## Control of Debye temperature in CaSe (rock salt) by pressure

This section searches for the pressure that gives CaSe (rock salt) a Debye temperature of 361.4 K, with a tolerance of 3.0 K. All runs use PBEsol, as implemented in Quantum ESPRESSO. Calculations are available only at 0, 1.5, 3 and 6 GPa.

We start at 0 GPa, which gives 336.1 K. Settings on only one side remain after the first run, at an extreme setting, returned a value that is too low. Running 3 GPa next gives 352.8 K. The last step went in the right direction but not far enough, so the next run is at 6 GPa. It gives 366.4 K. Since 361.4 K falls between the results for the neighbouring settings 3 GPa and 6 GPa, and neither result is within the tolerance, no setting is accepted. The closest is 6 GPa, with 366.4 K. A straight line through both results meets the target at about 4.9 GPa.

The complete sequence of runs described above is given in the following table.

| pressure (GPa) | elastic Debye temperature (K) |
|---|---|
| 0 | 336.1 |
| 3 | 352.8 |
| 6 | 366.4 |